# Crystals that contain manganese: selection by maximum atomic spin moment

Which of 8 crystals that contain manganese has a maximum atomic spin moment of 2.948 μB within 0.100 μB? Candidates calculated in turn with PBE using VASP. Earlier calculations give the following density of states near the Fermi level for the candidates.

<table>
<tr><th>candidate</th><th>DOS within 0.2 eV of the Fermi level (states/eV per atom)</th></tr>
<tr><td>La2MnFeO6 (P4/mmm)</td><td>0.310</td></tr>
<tr><td>MnSn (P4/mmm)</td><td>0.747</td></tr>
<tr><td>HfMnNi2O6 (R3)</td><td>0.781</td></tr>
<tr><td>Mn2Ni4HgGe (R-3m)</td><td>0.685</td></tr>
<tr><td>Mn3CoNiPd (P4mm)</td><td>0.483</td></tr>
<tr><td>Mn2AlP (P2_1)</td><td>0.569</td></tr>
<tr><td>MnSnTe3 (R3)</td><td>0.483</td></tr>
<tr><td>MnCdTe2 (P-3m1)</td><td>0.307</td></tr>
</table>

Guide for the search: in earlier results for crystals that contain manganese, maximum atomic spin moment mostly falls as density of states near the Fermi level rises, a higher density of states near the Fermi level going with a smaller maximum atomic spin moment. The first candidate, Mn2Ni4HgGe, gives 3.531 μB. Above target, so higher density of states near the Fermi level next: HfMnNi2O6, density of states near the Fermi level 0.781 states/eV per atom, gives 1.301 μB. A line through the last two points gives density of states near the Fermi level near 0.710 states/eV per atom. MnSn, at 0.747 states/eV per atom, is nearest. Result 3.349 μB. Search closed without a match. From the results so far and the rule guiding the search, the wanted crystal should have a density of states near the Fermi level between 0.747 states/eV per atom and 0.781 states/eV per atom. None of the untried candidates falls in that range. Closest result: MnSn, at 3.349 μB. Stopped after three runs.